The question addressed here is which share of Ga replaced by In gives Al4Ga3As6P (Cm) a formation energy of -0.413 eV/atom, to within 0.003 eV/atom. Runs are carried out with MACE-MPA-0 in MACE. The available runs are restricted to 0, 33.3, 66.7 and 100 %.

Starting at 100 % yields -0.376 eV/atom. Next is 33.3 %, which gives -0.415 eV/atom. It was chosen because the first run, at an extreme of the range, gave a value above the target, so only one side of the range was left to search. That lies within tolerance of the target of -0.413 eV/atom, and the search stops after two runs.